PdTe2 (Pa-3): pressure required for a target volume per atom

Question: at which pressure does the volume per atom of PdTe2 (Pa-3) reach 24.2 Å³, within 0.1 Å³? Answered by calculations with MACE-MPA-0 in MACE 0.3.16. Settings that can be run are limited to 0, 1, 2, 3 and 4 GPa.

Run 1, at 3 GPa, gives 24.0 Å³.

Current value: too low. Since pressure lowers the volume per atom, the next setting is 1 GPa. Result: 24.6 Å³.

Straight-line estimate: 2.3 GPa. Next run at the nearest available setting, 2 GPa. Result 24.3 Å³.

The target was 24.2 Å³, and this result is within tolerance. Done.